Question: at which pressure does the lattice parameter a of LuNiSb (half-Heusler) reach 6.124 Å, within 0.007 Å? Calculations with PET-OMAD-S in UPET answer it. Runs are possible only at the following settings: 0, 2, 4 and 8 GPa.

A first run at 2 GPa yields 6.164 Å.

So far the value is too high, and pressure usually shortens the lattice parameters. Hence the next run uses 4 GPa. Result: 6.124 Å.

This lies within the tolerance of the target, so no further run is needed. Total: two runs.